For Zr2Ag (I4/mmm), we look for the pressure that brings the density to 8.11 g/cm³, within 0.02 g/cm³. Each setting is calculated with PBEsol, using VASP 6.6.1. Only the following settings can be run: 0, 1.5, 3, 4.5 and 6 GPa.

We start at 0 GPa and obtain 7.82 g/cm³. So far the result is too low. From physics we know that pressure raises the density. Following that, the next run is at 3 GPa, which gives 8.02 g/cm³.

A straight line through the last two runs reaches the target at about 4.4 GPa. The nearest available setting is 4.5 GPa, which gives 8.12 g/cm³. Since this lies within the tolerance, the setting is accepted and the search ends.